To find a crystal with a maximum zone-centre phonon frequency without LO shift of 353 cm⁻¹, within 30 cm⁻¹, among 13 crystals of space group P3m1, the candidates are calculated successively with LDA in SIESTA.

The table below lists the volume per atom of each candidate, taken from earlier calculations.

| candidate | volume per atom (Å³) |
|---|---|
| GaInN2 | 13.165 |
| SnSeS | 23.251 |
| B2PN | 8.582 |
| HgPbS2 | 29.129 |
| Cd2HgSeS2 | 25.354 |
| GaInAs2 | 25.187 |
| GaInSb2 | 31.049 |
| MgGeN2 | 11.896 |
| InBPN | 13.569 |
| CdGeSe | 21.790 |
| ZnCdTe2 | 30.463 |
| MgPbS2 | 27.535 |
| GaInP2 | 22.470 |

In earlier results for crystals of space group P3m1, the volume per atom and the maximum zone-centre phonon frequency without LO shift mostly move in opposite directions, those with a larger volume per atom having a lower maximum zone-centre phonon frequency without LO shift. This serves as a guide to the choice.

For MgGeN2, the first candidate, the calculation yields 821 cm⁻¹. To lower the result, the search moves to a larger volume per atom, selecting SnSeS (23.251 Å³). The value obtained is 306 cm⁻¹. On a linear estimate, the target should be met at a volume per atom near 22.215 Å³. GaInP2, with a volume per atom of 22.470 Å³, is the nearest of the remaining crystals and gives 362 cm⁻¹. The result matches the target of 353 cm⁻¹, so this crystal is the one sought.